### A target elastic constant C12 among crystals that contain oxygen

Among 10 crystals that contain oxygen, I looked for one with an elastic constant C12 of 93.41 GPa, within 2.00 GPa. I calculated the elastic constant C12 with SevenNet-0 in SevenNet, one candidate at a time. For reference, this table shows the volume per atom of each candidate from earlier calculations.

```
candidate   structure  volume per atom (Å³)
Ba3Ti2SnO9      P-3m1                  13.6
PrYO2F2           R3m                  14.6
ScAlIn2O6       P-6m2                  12.3
SnO2           rutile                  12.6
Li2ScInO4       I-4m2                  10.9
Sb2SeO2        I4/mmm                  17.3
MgZn2CdO4         R3m                  13.5
SnSiO4          F-43m                  22.8
SnO2         P4_2/mnm                  12.6
HfTiPb2O6       Fm-3m                  13.4
```

For crystals that contain oxygen, the earlier data suggest a pattern: the volume per atom and the elastic constant C12 mostly move in opposite directions. So when I needed a lower elastic constant C12, I looked at candidates with a larger volume per atom. I calculated SnO2 (rutile) first. The result was 136.58 GPa. The result was above the target, so the next run was Sb2SeO2, with its larger volume per atom of 17.3 Å³. It gave 80.28 GPa. Since the result was too low, the next candidate needed a smaller volume per atom. I chose PrYO2F2, with 14.6 Å³, and got 88.62 GPa. The result was below the target, so the next run was Ba3Ti2SnO9, with its smaller volume per atom of 13.6 Å³. It gave 93.61 GPa. With this result within the tolerance, the search is over after four runs, and this is the crystal I was after.